# Search over pressure for a wanted volume per atom of YAlInN3 (Imm2)

Using GPAW 26.7.0 with PBEsol, the search determines the pressure at which the volume per atom of YAlInN3 (Imm2) equals 11.332 Å³, within a tolerance of 0.040 Å³. Runs are possible only at the following settings: 0, 4, 8 and 16 GPa.

The search begins at 0 GPa, where the calculation gives 11.809 Å³. It is known that pressure lowers the volume per atom. With the value so far too high, the workflow continues on the side this indicates and calculates 4 GPa, which yields 11.570 Å³.

From the last two points, a linear estimate places the target at roughly 8.0 GPa. The run at 8 GPa, the closest setting on offer, returns 11.354 Å³. With this, the target of 11.332 Å³ is met within the tolerance, and no further runs are needed.